The question for LiCl (rock salt) is at which share of Cl replaced by I its lattice parameter a reaches 5.5946 Å, within 0.0400 Å. We answer it with PBEsol calculations in GPAW. We can run the calculations at 0, 12.5, 50, 87.5 and 100 % and at no other settings.

The first run, at 12.5 %, gives 5.2061 Å. This falls short of the target, but from one run the direction is unclear. A run at 50 % gives 5.5756 Å. That is inside the tolerance, so the search stops here after two runs.